## The biaxial strain in the (0001) plane required for a chosen density in TiSi6C7 (R3m)

At which biaxial strain in the (0001) plane does the density of TiSi6C7 (R3m) come to 3.37 g/cm³, to within 0.01 g/cm³? We answer this question with PBEsol calculations in VASP. The admissible settings for a run are -1.5, -0.75, 0, +0.75 and +1.5 %. No other values can be treated.

Starting at 0 %, we obtain 3.33 g/cm³. We know from physics that stretching a crystal usually lowers its density. With the present value too low, the appropriate next setting is -1.5 %, and the calculation there gives 3.42 g/cm³.

A straight line through the last two runs reaches the target at about -0.67 %. The nearest available setting is -0.75 %, which gives 3.38 g/cm³. This lies within the tolerance of the target, and the search ends here after three runs.